### Which pressure gives ZnGe4S5 (I4/mmm) the lattice parameter a we want

The task is to find the pressure at which ZnGe4S5 (I4/mmm) has a lattice parameter a of 3.658 Å, within 0.005 Å. I use PBEsol calculations in Quantum ESPRESSO 7.5 for it. The available runs cover 0, 2, 4 and 6 GPa, with nothing in between.

My first run is at 0 GPa. It gives 3.752 Å. So far the value comes out too high. I choose 4 GPa next because pressure usually shortens the lattice parameters, and it gives 3.685 Å. A straight line through the last two runs reaches the target at about 5.6 GPa. The nearest setting available is 6 GPa, and it gives 3.657 Å. The run at 6 GPa gives 3.657 Å, close enough to 3.658 Å. I need three runs to get there.

You can find every run from above in this table, kept in the order in which I made them.

<table>
<tr><th>pressure (GPa)</th><th>a (Å)</th></tr>
<tr><td>0</td><td>3.752</td></tr>
<tr><td>4</td><td>3.685</td></tr>
<tr><td>6</td><td>3.657</td></tr>
</table>